Which of 12 crystals that contain germanium has a formation energy of 0.4326 eV/atom, within 0.1000 eV/atom? To answer this, the candidates are calculated one at a time with MACE-MPA-0 in MACE 0.3.16. Below, the volume per atom of each candidate is given. All values stem from earlier calculations.

```json
[
  {"candidate": "Ge2TeSe", "structure": "P4/mmm", "volume per atom (Å³)": 24.875},
  {"candidate": "Si2Ge3Pb", "structure": "C222", "volume per atom (Å³)": 24.494},
  {"candidate": "Zr2SiGeO8", "structure": "Cmm2", "volume per atom (Å³)": 10.956},
  {"candidate": "Pd2Ru2SiGe", "structure": "P-6m2", "volume per atom (Å³)": 13.923},
  {"candidate": "LuTaGe2O6", "structure": "Fm-3m", "volume per atom (Å³)": 14.034},
  {"candidate": "TaW2Si5Ge", "structure": "Cm", "volume per atom (Å³)": 14.061},
  {"candidate": "HfSi5Ge3C3", "structure": "P3m1", "volume per atom (Å³)": 15.003},
  {"candidate": "HfSiGeO6", "structure": "P2", "volume per atom (Å³)": 18.254},
  {"candidate": "Si4Ge2Pb3C5", "structure": "Cm", "volume per atom (Å³)": 16.865},
  {"candidate": "Li2ZnGeO4", "structure": "C2/m", "volume per atom (Å³)": 9.343},
  {"candidate": "Ge2BiSbTe4Se", "structure": "Cm", "volume per atom (Å³)": 32.322},
  {"candidate": "Si5Ge3", "structure": "P-43m", "volume per atom (Å³)": 21.381}
]
```

Earlier work on crystals that contain germanium gives a rule. A larger volume per atom mostly means a higher formation energy. The search follows this rule.

First, Pd2Ru2SiGe is calculated. The result is -0.2043 eV/atom. The value is too low. So the search moves to a larger volume per atom. The next candidate is Si4Ge2Pb3C5 (16.865 Å³), which gives 0.4239 eV/atom. This crystal fits. Two runs were made in all.